Our goal is a change in volume per atom of −1.14 %, within 0.10 %, among 12 indium-doped crystals. We compute the change in volume per atom of one candidate after another with r2SCAN in VASP. Previous calculations supply the distance to the site's neighbours for all candidates, which the table shows.

| candidate | crystal structure | defect | mean distance to neighbours (Å) |
|---|---|---|---|
| Cd5Te4S | R3m | In-doped, cell of 30 atoms | 2.80 |
| MgZnCd2O4 | Pm | In-doped, cell of 32 atoms | 2.08 |
| ZrAl3 | I4/mmm | In-doped, cell of 32 atoms | 2.98 |
| ScAuSi | P-6m2 | In-doped, cell of 24 atoms | 2.63 |
| Si7Sn | P3m1 | In-doped, cell of 32 atoms | 2.53 |
| ZrAl2 | P6_3/mmc | In-doped, cell of 36 atoms | 2.72 |
| SnPb5Se6 | P2/m | In-doped, cell of 24 atoms | 2.98 |
| HgPt2Se3 | P-3m1 | In-doped, cell of 36 atoms | 2.68 |
| ScAl | CsCl type | In-doped, cell of 32 atoms | 2.97 |
| Ge2SnTe3 | Cm | In-doped, cell of 24 atoms | 3.16 |
| MgZn2O3 | R3 | In-doped, cell of 24 atoms | 2.12 |
| AgSn2 | fluorite | In-doped, cell of 24 atoms | 2.91 |

Earlier results for indium-doped crystals show that those with a larger distance to the site's neighbours mostly have a smaller change in volume per atom. We use this to guide the choice. For In-doped MgZn2O3, our first candidate, the change in volume per atom is 3.62 %. The value is too high. Next comes In-doped ZrAl3, whose distance to the site's neighbours of 2.98 Å is larger, and it gives 1.21 %. We need a lower value, so we choose In-doped Ge2SnTe3, with a larger distance to the site's neighbours of 3.16 Å. Its result is −1.14 %. The search ends at In-doped Ge2SnTe3: it gives −1.14 %, close enough to −1.14 %.